Which of 9 crystals of space group R-3m had an effective electron mass of 0.456 mₑ, within 0.008 mₑ? To find out, we calculated the effective electron mass of one candidate at a time, using r2SCAN+rVV10 in VASP 6.6.1. The following table shows the minimum direct gap for each candidate, taken from earlier calculations.

```
candidate    minimum direct gap (eV)
NaCuCl2                        2.122
NaN3                           4.822
Al4C3                          2.363
LiYS2                          3.348
NaCuI2                         1.970
NaCuBr2                        1.885
SnPbBr4                        2.498
Pb4Sb2Te2S5                    0.431
ScAlN2                         2.999
```

We used a trend seen in earlier results for crystals of space group R-3m: those with a larger minimum direct gap mostly had a larger effective electron mass. This guided which candidate we picked.

Our first calculation was for NaCuCl2, which gave 0.350 mₑ. This was too low, so next we chose a crystal with a larger minimum direct gap: SnPbBr4, whose minimum direct gap is 2.498 eV. It gave 0.450 mₑ. This was the crystal we had been looking for, so the search stopped here.